We search 11 films with (11-20) faces for one with an ionisation energy of 5.98 eV, within 0.09 eV. Each candidate is calculated in turn with HSE06@PBE in GPAW 26.7.0. We took the structures as relaxed with PBE and did not relax them again. From earlier calculations, the candidates have the following band gaps.

```
candidate         crystal structure                   film  band gap (eV)
ZnHgS2(11-20)                   R3m                  4.0 Å            2.8
Al2GaSb3(11-20)                P3m1                  4.4 Å            1.9
SiGe(11-20)                    P3m1        5.9 Å, H-capped            2.1
Al2O3(11-20)                    R-3                  7.3 Å            5.3
Cd3TeSe2(11-20)                P3m1                  4.5 Å            2.6
AlGaInAs3(11-20)               P3m1                  6.2 Å            1.0
Zn2TeSe(11-20)                  R3m                  8.4 Å            2.5
AlBiO3(11-20)                   R3c                 10.8 Å            3.6
Al5B5P2N8(11-20)                  –  7 Å, P at the surface            2.8
Al2AsP(11-20)                  P3m1                  7.9 Å            2.5
KBrO3(11-20)                    R3m                  9.1 Å            5.8
```

The choice is guided by a trend seen in earlier results for films with (11-20) faces: a larger band gap mostly means a higher ionisation energy. For ZnHgS2(11-20), the first candidate, the ionisation energy is 6.66 eV. Since the value is too high, we move to Al2GaSb3(11-20), which has a smaller band gap (1.9 eV). The result is 5.35 eV. From the last two results, a linear estimate suggests a band gap of about 2.3 eV. We take SiGe(11-20), the nearest remaining crystal at 2.1 eV, and get 5.14 eV. The result for SiGe(11-20) moved away from the target, against the rule of thumb. So the band gap is not all that counts. We continue the search. Since the value is too low, we move to Cd3TeSe2(11-20), which has a larger band gap (2.6 eV). The result is 6.16 eV. This is too high, so we go to a crystal with a smaller band gap: Zn2TeSe(11-20), whose band gap is 2.5 eV. It gives 6.00 eV. So this is the crystal that matches the target of 5.98 eV, and the search ends.